I looked for the shear strain between [11-20] and [0001] at which the mean nearest-neighbour distance of Al5CuAg4 (P-6m2) hits 2.683 Å (tolerance 0.002 Å), using PBEsol in GPAW 26.7.0. Runs are only available at 0, +1.12, +2.25 and +3.38 %.

At 0 % the result is 2.706 Å. The value from the first run, at the edge of the available settings, is too high. That leaves one direction only, and +1.12 % gives 2.694 Å. The last two runs, joined by a straight line, put the target near +2.1 %. The closest available, +2.25 %, gives 2.682 Å. This is within the tolerance, and the search is done.